# Tuning the Debye temperature of SiGe (zinc blende) through the share of Ge replaced by C

The Debye temperature of SiGe (zinc blende) should come to 487 K, within 10 K. I searched for the share of Ge replaced by C that does this, using PBEsol in VASP. The calculations can only be done at 0, 25, 75 and 100 %, so those are the values to pick from.

The first run, at 100 %, gave 1147 K. The first run used a setting at one end of the range, and its value was too high. So only settings on one side are left. Next I tried 75 %. It gives 770 K. The step helped but fell short. So I went further, to 25 %. That gave 509 K. The last step moved toward the target without reaching it. A run further along, at 0 %, gave 455 K. The search ends without a match. The target of 487 K lies between the results for 0 % and 25 %, which are neighbouring settings. Both miss the tolerance. 25 % comes closest, with 509 K. A line between the two points gives about 15 %.